## Selecting a crystal by shear modulus from crystals of space group Amm2 that contain nitrogen

The question here is which of 12 crystals of space group Amm2 that contain nitrogen has a shear modulus of 151.43 GPa, within 5.00 GPa. I calculated the shear modulus for one candidate at a time with PET-OMat-S in UPET.

For each candidate, the volume per atom was already available from earlier calculations. These values are as follows.

```
candidate   volume per atom (Å³)
Nb2WCN2                    10.96
Nb2VCN2                    10.50
Hf3Ti2NbN6                 10.94
ZrHf3CN                    16.11
Zr3Ti5N4                   13.86
ZrHfTiCN2                  11.49
TiPN3                      13.00
Ti3Nb2VN6                   9.90
HfTi3N2                    13.24
Hf3TiN2                    14.74
Hf3Ti5N4                   13.61
Al4PN3                     12.87
```

Earlier results show a tendency among crystals of space group Amm2 that contain nitrogen: a larger volume per atom mostly goes with a lower shear modulus. This served as a guide for the choice. A first calculation for Nb2VCN2 gave 202.84 GPa. With the result too high, a larger volume per atom was called for, and Al4PN3 (12.87 Å³) came next, giving 77.36 GPa. I estimated the required volume per atom at about 11.47 Å³ with a straight line through the last two points. ZrHfTiCN2, at 11.49 Å³, was the closest match left and gave 152.76 GPa. That places the crystal within the tolerance, and the search among the candidates ended there.